We looked for a crystal with a formation energy of -0.4804 eV/atom, give or take 0.0700 eV/atom, among 12 crystals of space group Pm. Candidates were calculated one by one with PBEsol in VASP 6.6.1.

The mean nearest-neighbour distance of every candidate is already known from earlier calculations:

| candidate | mean nearest-neighbour distance (Å) |
|---|---|
| Hf2Nb2CN3 | 2.1959 |
| Mg2ZnCdS3O | 2.1778 |
| Zn2Hg2Te3S | 2.5702 |
| GaIn3SbP3 | 2.5011 |
| Lu4S3O3 | 2.3222 |
| AlGaInSb2As | 2.5858 |
| MgZn3O4 | 1.9706 |
| Mg3Zn3Hg4Te6S4 | 2.5836 |
| In4Ag3Sb | 2.8662 |
| AlInPBr | 2.5091 |
| Al3GaAs2P2 | 2.3899 |
| NaAuH2S2 | 1.7609 |

Earlier results for crystals of space group Pm show that those with a larger mean nearest-neighbour distance mostly have a higher formation energy. This helps decide which candidate to try next.

Starting with Hf2Nb2CN3, we get -1.4575 eV/atom. The result is below the target, so the next candidate should have a larger mean nearest-neighbour distance. Zn2Hg2Te3S, with 2.5702 Å, comes out at -0.2507 eV/atom. Going by a linear estimate through the last two results, the target needs a mean nearest-neighbour distance of about 2.4990 Å. Next is GaIn3SbP3, closest at 2.5011 Å, which gives -0.1419 eV/atom. That went the wrong way: GaIn3SbP3 is further from the target, which shows that the mean nearest-neighbour distance doesn't decide everything. We carry on. Since that is too high, we pick Al3GaAs2P2, whose mean nearest-neighbour distance is smaller at 2.3899 Å. Its result is -0.4518 eV/atom. This is the crystal the search was after, found after four runs.